This section searches 12 crystals that contain magnesium for a bulk modulus of 33 GPa, with a tolerance of 4 GPa. We compute the bulk modulus of one candidate after another with MACE-MPA-0 in MACE.

The table below lists the formation energy for every candidate, taken from earlier calculations.

| candidate | formation energy (eV/atom) |
|---|---|
| Mg2ZnCdO4 (Pm) | -2.042 |
| BaSrMg4Bi4 (P-3m1) | -0.600 |
| MgZnCd2S4 (Amm2) | -0.846 |
| Mg6ZnS7 (I-4m2) | -1.330 |
| Mg3Te2Se (I-4m2) | -1.006 |
| Mg5Cd2O7 (R-3m) | -2.312 |
| Mg2SeS (R-3m) | -1.323 |
| MgPbTeSe (R3m) | -0.737 |
| Mg4PbBi2P2 (P4/mmm) | -0.205 |
| Mg2Cd6Se5S3 (Cm) | -0.803 |
| MgAl2N2 (R-3m) | -0.957 |
| MgCdSe2O8 (C2/m) | -1.309 |

The choice of the next candidate follows a trend seen in earlier results for crystals that contain magnesium: a higher formation energy mostly comes with a lower bulk modulus.

The first candidate is Mg2SeS, and its bulk modulus comes out as 69 GPa.

Too high a value calls for a higher formation energy. With -0.803 eV/atom, Mg2Cd6Se5S3 fits, and its calculation yields 43 GPa.

A linear estimate from the last two results places the target near a formation energy of -0.603 eV/atom. We take BaSrMg4Bi4, the closest of those left at -0.600 eV/atom, and obtain 34 GPa.

The crystal therefore satisfies the condition, and the search stops here.